The thickness of a film with (100) faces required for a chosen density of states near the Fermi level in Zr4TiC5 (C2/m)

The density of states near the Fermi level of Zr4TiC5 (C2/m) depends on the thickness of a film with (100) faces. We seek the setting that gives 0.47 states/eV per atom, within 0.03 states/eV per atom, using calculations with PW91 in SIESTA 5.4.2. The structures on which these results rest had been relaxed with PBE beforehand. Only the settings 4.7, 9.5, 14.2 and 19 Å may be used for runs. Intermediate values are not accessible.

We begin at 14.2 Å, which yields 0.35 states/eV per atom. The result lies below the target. To learn in which direction to move, we make a second run at 19 Å and obtain 0.29 states/eV per atom. Since the last step went the wrong way, we reverse direction and try 9.5 Å. This gives 0.47 states/eV per atom. This value is close enough to 0.47 states/eV per atom, and the search is complete after three runs.